What biaxial strain in the (0001) plane brings the in-plane stress of KLiTa2O6 (R3) to -1.566 GPa? We accept anything within 0.300 GPa and find it with r2SCAN calculations in the unnamed plane-wave code. Keep in mind that runs are possible only at -1.5, -0.75, +0.75 and +1.5 %, and at no other setting.

We begin at +0.75 %, which gives 1.278 GPa. The result is too high. It helps to recall that more stretching needs more tensile stress. Following that, we try -1.5 %, which gives -2.927 GPa. If we draw a straight line through the last two points, it hits the target near -0.77 %. So we run at -0.75 %, the closest available setting, and get -1.458 GPa. This is close enough to -1.566 GPa, and we can stop after three runs.